We look for the pressure that brings the mean nearest-neighbour distance of TaNbO5 (C2/m) to 1.9439 Å, allowing a deviation of 0.0010 Å. Each run uses PET-OMat-S in UPET. The available settings are 0, 2, 4 and 6 GPa, and no other values can be run.

A first run is made at 0 GPa, and it gives 1.9500 Å.

It is known that pressure usually brings the atoms closer together. Since the value so far is too high, this points the search toward 2 GPa, and that setting gives 1.9444 Å.

At 2 GPa, the value is 1.9444 Å, which meets the target of 1.9439 Å. The search took two runs.